Our aim is a crystal with a minimum direct gap of 2.470 eV, within 0.200 eV, among 13 crystals that contain silicon. We calculate candidates one after the other with MS2 in VASP 6.6.1. Earlier calculations give the volume per atom for each candidate, as the table lists.

\begin{tabular}{lr}
\hline
candidate & volume per atom (Å³) \\
\hline
Mg2Si (antifluorite) & 20.961 \\
Si3Ge5 (P3m1) & 21.771 \\
Si7GeSn2 (Imm2) & 22.890 \\
TiSiO4 (P2/c) & 9.944 \\
SiGe (P3m1) & 21.392 \\
SiGe4 (I-4m2) & 22.339 \\
Si3N4 (P6\_3/m) & 10.383 \\
Hf3Si3N8 (R3) & 11.472 \\
SiGe2SnO8 (C2/m) & 9.663 \\
Si7Sn (P-43m) & 21.597 \\
MgSiO3 (Imm2) & 8.585 \\
Cs2PtSi2 (P-3m1) & 44.383 \\
SiGe7 (Cmm2) & 22.550 \\
\hline
\end{tabular}

The search relies on earlier results for crystals that contain silicon, in which a larger volume per atom mostly comes with a smaller minimum direct gap.

First we calculate SiGe and obtain 1.200 eV. Too low. We therefore turn to Hf3Si3N8, whose volume per atom is smaller at 11.472 Å³, and obtain 2.987 eV. We are above the target and move to a larger volume per atom: Mg2Si, at 20.961 Å³, yields 2.436 eV. This crystal is the one the search looks for, so it ends here.